**Screening crystals that contain ruthenium by net spin moment per atom**

Which of 8 crystals that contain ruthenium has a net spin moment per atom of 2.1 μB, within 0.1 μB? We calculate the net spin moment per atom for one candidate at a time with r2SCAN in VASP 6.6.1. The geometries were not relaxed in this step, but earlier with PBE. From earlier calculations, the density of states near the Fermi level of each candidate is already known, and the table below lists these values.

| candidate | DOS within 0.2 eV of the Fermi level (states/eV per atom) |
|---|---|
| SrRuO3 (Imma) | 0.26 |
| LaRu3Pb2 (P6/mmm) | 0.89 |
| La2AlRuO6 (C2/m) | 0.18 |
| Fe2NiRu (P4/mmm) | 0.94 |
| BaRu2PbO6 (I-42m) | 0.28 |
| RbLaRu2O6 (P4/mmm) | 0.33 |
| SrCaRu2O6 (I-42m) | 0.29 |
| FeRuSb2O6 (Pmm2) | 0.68 |

To choose the next candidate, we rely on a trend seen in earlier results for crystals that contain ruthenium: a higher density of states near the Fermi level mostly comes with a larger net spin moment per atom.

Our first choice is LaRu3Pb2. Its net spin moment per atom is 0.3 μB.

To bring the result up, we choose Fe2NiRu, whose density of states near the Fermi level is higher at 0.94 states/eV per atom. The calculation gives 2.1 μB.

With this result inside the tolerance, the search has found its crystal after two runs.